# Which of the crystals that contain calcium has the wanted shear modulus?

PBE calculations in VASP, done one candidate at a time, are used to find which of 15 crystals that contain calcium has a shear modulus within 3 GPa of 39 GPa. The following table collects the mean nearest-neighbour distance of the candidates, as obtained in earlier calculations.

| candidate | mean nearest-neighbour distance (Å) |
|---|---|
| CaMg7Si4 (P-43m) | 2.78 |
| CsCaF3 (cubic perovskite) | 2.48 |
| CaTi2PbO6 (Pmm2) | 1.97 |
| Ca3SnS (Pm-3m) | 2.88 |
| CaB6 (Pm-3m) | 1.87 |
| BaCaSn2O6 (Fm-3m) | 2.23 |
| CaPbS2 (P4/mmm) | 2.94 |
| CsCaCl3 (cubic perovskite) | 2.96 |
| CaIn2SbP (P6_3mc) | 2.83 |
| Ca3SiS (Pm-3m) | 2.84 |
| BaCaSn2O6 (P4/mmm) | 2.22 |
| CaAs2O6 (P-31m) | 1.93 |
| CaZnCdS3 (P3m1) | 2.49 |
| CaTi2SnO6 (P4/mmm) | 2.11 |
| CaPbF4 (P4/mmm) | 2.46 |

The choice is guided by earlier results for crystals that contain calcium, in which a larger mean nearest-neighbour distance mostly goes with a lower shear modulus.

First, BaCaSn2O6 (Fm-3m) is calculated, with a result of 88 GPa.

This is too high, so we move to a crystal with a larger mean nearest-neighbour distance: Ca3SnS, with 2.88 Å. It gives 28 GPa.

From a straight line through the two most recent results, the target corresponds to a mean nearest-neighbour distance of about 2.76 Å. The closest remaining crystal is CaMg7Si4 (2.78 Å), with a result of 38 GPa.

The result is within the tolerance, so this is the crystal we were looking for.